We are given 10 point defects in crystals that contain hafnium. We look for one whose defect formation energy equals 1.38 eV to within 0.30 eV. Each candidate is calculated separately with PBEsol in the unnamed plane-wave code. Earlier calculations give the maximum shift of a host atom of each candidate. The table below lists these values.

```
candidate	crystal structure	defect	max. shift of a host atom (Å)
Zr2Hf3N5	R-3m	Hf-on-Zr antisite, cell of 30 atoms	0.03
ZrHfTi2O8	Cm	O vacancy (site 1 of 8), cell of 35 atoms	0.17
HfNbAlC	P-3m1	Hf-on-Nb antisite, cell of 32 atoms	0.07
Hf2Ti3C2N3	R3m	C vacancy (site 2 of 2), cell of 39 atoms	0.10
CaHf2PbO6	Imm2	O vacancy (site 1 of 3), cell of 39 atoms	0.33
ZrHf2SeS5	–	S vacancy (site 1 of 3), sheet, cell of 35 atoms	0.40
HfSiO4	F-43m	Hf vacancy, cell of 23 atoms	0.82
ZrHfTeS3	–	Zr vacancy, sheet, cell of 35 atoms	0.38
HfTi4N4	I4/m	Ti interstitial, cell of 37 atoms	0.56
HfSi7C8	Pm	Si-on-C antisite (site 2 of 8), cell of 32 atoms	0.35
```

Among point defects in crystals that contain hafnium, a larger maximum shift of a host atom mostly goes with a higher defect formation energy. This is known from earlier results. It helps us choose the next candidate.

We start with the Hf vacancy in HfSiO4. The calculation gives 18.00 eV. The last result lies above the target. We pick the Hf-on-Zr antisite in Zr2Hf3N5, since its maximum shift of a host atom of 0.03 Å is smaller. Its result is 0.11 eV. A linear estimate from the last two results suggests a maximum shift of a host atom of about 0.09 Å. Among those left, the C vacancy in Hf2Ti3C2N3 is nearest, at 0.10 Å. Its result is 1.29 eV. The result agrees with the target 1.38 eV within the tolerance. The search ends with this crystal after three runs.